## Crystals of space group Fm-3m that contain sulfur: selection by lattice parameter a

Among 10 crystals of space group Fm-3m that contain sulfur, a crystal with a lattice parameter a of 9.685 Å ± 0.060 Å is sought. Candidates are calculated one by one with r2SCAN in VASP.

Known mean atomic mass of the candidates:

```
candidate  mean atomic mass (u)
BaLaNi2S6                 58.60
Ba2SrSO6                  49.03
SrLaNi2S6                 53.63
Ba2ZnWS6                  71.62
Ba2MgWS6                  67.52
Ba3WS6                    78.82
Ba2MgSO6                  42.70
Ba2AlOsS6                 68.42
Co9S8                     46.29
Cs2SBrF6                  49.18
```

Trend for crystals of space group Fm-3m that contain sulfur from earlier results: higher mean atomic mass, mostly larger lattice parameter a. The search follows this trend. First, Ba2SrSO6 is calculated, giving 8.188 Å. The result is too low. Ba2ZnWS6, with a higher mean atomic mass of 71.62 u, follows and gives 9.693 Å. With a deviation from 9.685 Å inside the tolerance, this crystal is the one sought.